**The transverse strain of TiN (P6_3/mmc) as a function of strain along [11-20] under uniaxial stress**

Calculations with CHGNet 0.3.0 in the chgnet package are used to find the strain along [11-20] under uniaxial stress at which the transverse strain of TiN (P6_3/mmc) comes to −0.659 %, to within 0.070 %. Calculations are available only at -2, -1, +1 and +2 %.

The search begins at −1 %, where the result is 0.331 %.

So far the result is too high. It is known that a crystal that is stretched in one direction usually shrinks across it. The search therefore moves to +1 %, and the result there is −0.312 %.

On a linear estimate from the last two points, the target would be met at about +2.1 %. A run at +2 %, the nearest setting available, gives −0.661 %.

This satisfies the tolerance. The search therefore ends, having required three runs in total.